This section searches 14 crystals of space group R3 that contain oxygen for one with a mean nearest-neighbour distance of 2.0155 Å, to within 0.0050 Å. Candidates are calculated one at a time with SCAN in VASP 6.6.1. Each candidate's mean atomic mass is known from the outset and is listed below.

```
candidate   mean atomic mass (u)
Al3BiO6                     38.6
MgHfZnSnO6                  48.3
Li2TaNbO6                   38.4
LiTaNbHO6                   37.8
KLiTaNbO6                   41.6
Sc2AlBiO6                   42.2
Al3InO6                     29.2
NaLiTaNbO6                  40.0
Li2SbAsO6                   30.7
LuAl3O6                     35.2
Sc2AlInO6                   32.8
Na2BiSbO6                   47.3
YAl3O6                      26.6
ScAl2BiO6                   40.4
```

Earlier results for crystals of space group R3 that contain oxygen indicate that a higher mean atomic mass mostly goes together with a larger mean nearest-neighbour distance. The choice of candidates was based on this.

The first candidate is Li2TaNbO6, and its mean nearest-neighbour distance comes out as 1.9489 Å. As this is below the target, the next candidate is Na2BiSbO6, whose mean atomic mass of 47.3 u is higher. Its calculation yields 2.0744 Å. The last two results define a straight line that reaches the target at a mean atomic mass of about 43.1 u. Of the candidates not yet calculated, Sc2AlBiO6 (42.2 u) is closest, and its result is 2.0030 Å. Within the three runs that were made, no crystal reached the target. The remaining window for the mean atomic mass, bounded by 42.2 u below and 47.3 u above, follows from the results and from the rule that directed the search, and none of the untried candidates lies inside it. The nearest value obtained was that of Sc2AlBiO6, 2.0030 Å.